### Which of the crystals of space group R-3 comes closest to the target formation energy

The question for this part of the work was which of 12 crystals of space group R-3 reaches a formation energy of -3.126 eV/atom, within 0.100 eV/atom. We answered it with LDA calculations in GPAW, one candidate after another.

The table below lists the volume per atom of the candidates, taken from calculations carried out earlier.

```
candidate  volume per atom (Å³)
Ga2O3                      10.2
Li2VSbO6                    9.5
Ti3SiO8                     8.8
SiSn3O8                     9.8
Al6Ag                      15.9
Al6Cu                      15.0
YScO3                      12.4
MgGeSe3                    21.6
MgGeS3                     18.3
MgGeO3                      9.5
La2YAlO6                   12.5
MgTiBi2O6                  11.9
```

Earlier results for crystals of space group R-3 show that those with a larger volume per atom mostly also have a higher formation energy, and this was used to guide the choice of candidates. For Al6Cu, the first candidate, the formation energy turned out to be -0.024 eV/atom. The result was too high. We therefore chose a candidate with a smaller volume per atom, Ti3SiO8 with 8.8 Å³, and obtained -3.097 eV/atom. This is the crystal that was sought, so the search ended here after two runs.